# Selecting among crystals that contain germanium by their Young's moduli

The aim is to find, among 13 crystals that contain germanium, one with a Young's modulus of 190.01 GPa to within 7.00 GPa. I compute the Young's modulus for one candidate at a time using PET-OMat-S in UPET. The table gives the volume per atom of every candidate, as obtained in earlier calculations.

<table>
<tr><th>candidate</th><th>structure</th><th>volume per atom (Å³)</th></tr>
<tr><td>Mg3SiGe2N6</td><td>P31c</td><td>11.906</td></tr>
<tr><td>DyCo2GeSn</td><td>I4mm</td><td>17.670</td></tr>
<tr><td>Zr3Co3SiGe2</td><td>P-62m</td><td>15.299</td></tr>
<tr><td>Si4GeC3</td><td>P-4m2</td><td>12.571</td></tr>
<tr><td>PdPtGe2</td><td>Pmc2_1</td><td>16.749</td></tr>
<tr><td>GeSnTeSe</td><td>R3m</td><td>28.486</td></tr>
<tr><td>CaCu2GeSe4</td><td>I-42m</td><td>24.614</td></tr>
<tr><td>Ge2SnPb2C</td><td>I-4m2</td><td>27.347</td></tr>
<tr><td>Hf4Ni7Ge6</td><td>Im-3m</td><td>14.482</td></tr>
<tr><td>TaNiGe</td><td>P6_3mc</td><td>14.605</td></tr>
<tr><td>SiGe2Pb</td><td>P-4m2</td><td>27.156</td></tr>
<tr><td>PdPt3Si2Ge2</td><td>P1</td><td>16.044</td></tr>
<tr><td>Cd7Ge</td><td>P4/mmm</td><td>22.628</td></tr>
</table>

Among crystals that contain germanium, a larger volume per atom has mostly gone with a lower Young's modulus in earlier results, and I rely on this to choose among the candidates.

I begin with TaNiGe and find a Young's modulus of 218.83 GPa. Since the value is too high, the next candidate should have a larger volume per atom. I take DyCo2GeSn (17.670 Å³), which yields 135.79 GPa. Drawing a straight line through the two most recent results, I place the target at a volume per atom of about 15.669 Å³. Among those left, Zr3Co3SiGe2 (15.299 Å³) lies nearest and gives 196.35 GPa. I therefore take this crystal as the one I was looking for, since its result meets the target within the tolerance. In total I made three runs.